## Screening crystals of space group P4/mmm by maximum zone-centre phonon frequency without LO shift

We are looking for a crystal among 12 crystals of space group P4/mmm whose maximum zone-centre phonon frequency without LO shift is 147 cm⁻¹, give or take 20 cm⁻¹. Each candidate is calculated separately with PET-OMAD-S in UPET.

We start from the mean nearest-neighbour distance of each candidate, which earlier calculations provide. The table shows the values.

```
candidate,mean nearest-neighbour distance (Å)
LuYIn6,3.20
NaYBi6,3.45
Li2Mg3As2S,2.60
TiMoCN,2.12
Mg2PbPBr3,2.83
ZrTaCN,2.24
Na2Mg3P2S,2.61
Co2RuSi3,2.42
Ag2PdBr4,2.59
TiNbCN,2.17
ZrMoSiGe,2.67
NbW3,2.76
```

The choice is guided by what earlier results show for crystals of space group P4/mmm: where the mean nearest-neighbour distance is larger, the maximum zone-centre phonon frequency without LO shift is mostly lower.

The search begins with Na2Mg3P2S. Its maximum zone-centre phonon frequency without LO shift is 405 cm⁻¹. That is too high, so we move to a crystal with a larger mean nearest-neighbour distance: LuYIn6, at 3.20 Å. It gives 160 cm⁻¹. Its value is close enough to 147 cm⁻¹, which makes it the crystal we wanted. The search took two runs.